Which of 10 sheets that contain zirconium has a minimum direct gap of 1.8 eV, within 0.1 eV? To answer this, the minimum direct gap is calculated for one candidate at a time with PBE in GPAW 26.7.0. The following table lists the mean nearest-neighbour distance of each candidate, known from earlier calculations.

| candidate | mean nearest-neighbour distance (Å) |
|---|---|
| ZrHfTiS6 | 2.481 |
| ZrSn3SeS7 | 2.565 |
| ZrTiPtS6 | 2.447 |
| Zr2TeSe3 | 2.718 |
| ZrHf3S8 | 2.557 |
| Zr2PtSnS8 | 2.481 |
| Zr2BrN2Cl | 2.375 |
| Zr2SeS3 | 2.586 |
| Zr3TiS8 | 2.504 |
| ZrBrN | 2.357 |

Previous results show a trend within sheets that contain zirconium: a larger mean nearest-neighbour distance mostly goes with a smaller minimum direct gap. The search uses this to choose. Calculation begins with ZrHf3S8, which gives 1.2 eV. A smaller mean nearest-neighbour distance is needed after this low result, and ZrTiPtS6, at 2.447 Å, is calculated next, giving 1.2 eV. This is too low, so a crystal with a smaller mean nearest-neighbour distance comes next: ZrBrN, whose mean nearest-neighbour distance is 2.357 Å. It gives 1.8 eV. In total three runs were needed to find the crystal that was looked for.